Here we're looking for the biaxial strain in the (0001) plane that gives GaInP2 (P3m1) a volume per atom of 22.7 Å³, within 0.1 Å³. The calculations are done with r2SCAN in VASP 6.6.1. We can only run it at -4.5, -3, -1.5 and 0 %, so those are the settings to pick from.

First try: -3 %, which gives 21.9 Å³. We know that stretching a crystal usually gives it more volume. With the current value too low, the sensible next step is -1.5 %, and that gives 22.4 Å³. A linear estimate based on the last two runs says about -0.6 %. The nearest setting we have is 0 %, giving 22.9 Å³. So the search ends without a match. The settings -1.5 % and 0 % sit next to each other and bracket 22.7 Å³, yet both miss the tolerance. The best we have is 0 % with 22.9 Å³, and interpolating linearly puts the target at roughly -0.6 %.